Using the unnamed code with HSE06, we looked for the biaxial strain in the (0001) plane at which CdCN2 (R-3m) attains a minimum direct gap of 3.70 eV, accepting results within 0.01 eV. We used structures that had previously been relaxed with r2SCAN. Runs are available at -1, -0.5, 0, +0.5 and +1 % and at no other settings.

The first run, at -0.5 %, gives 3.73 eV. This is too high. We needed a second point to see which direction helps and chose -1 %, which gives 3.75 eV. The last step went the wrong way, so the next run is on the other side, at 0 %. It gives 3.70 eV. The result falls within the tolerance, so this setting is the one we keep.